# Finding the pressure that gives Li2AuSn (F-43m) a chosen Fermi velocity

Our goal is a Fermi velocity of 11.310 ×10⁵ m/s for Li2AuSn (F-43m), within 0.020 ×10⁵ m/s, and the setting we can change is the pressure. We find it by running SCAN calculations in VASP. It helps to know from the start that runs are possible only at 0, 1.5, 3, 4.5 and 6 GPa and at no setting in between.

Our first calculation is at 0 GPa, and the result is 11.061 ×10⁵ m/s. With 1.5 GPa, the next run gives 11.185 ×10⁵ m/s. We chose this setting because the first run, made at one end of the range, gave a value that was too low, which leaves only the settings on one side. A straight line through the last two runs reaches the target at about 3.0 GPa. The nearest setting available is 3 GPa, and it gives 11.297 ×10⁵ m/s. The result at 3 GPa is 11.297 ×10⁵ m/s, and this is close enough to 11.310 ×10⁵ m/s. In total we needed three runs.